# A search over the biaxial strain in its plane for a desired electron affinity in ZrHfSnSe6 (single layer)

At which biaxial strain in its plane does the electron affinity of ZrHfSnSe6 (single layer) come to 5.70 eV, within a tolerance of 0.01 eV? Calculations with LDA, carried out in SIESTA 5.4.2, are used to answer this. Prior to these calculations, the crystal structures were relaxed with PBEsol. Runs were possible at 0, +1.5, +3 and +4.5 % only, and the discussion below is confined to these settings.

A first run is made at 0 %, yielding 5.57 eV. An extreme setting was chosen for the first run, and the result falls short of the target. Consequently the search is confined to one side of the range. The next run, at +3 %, returns 5.67 eV.

Linear estimation from the two latest runs suggests a setting of about +3.9 %. The nearest available choice, +4.5 %, is calculated next and yields 5.70 eV. This is sufficiently close to the target value of 5.70 eV, and the search ends here.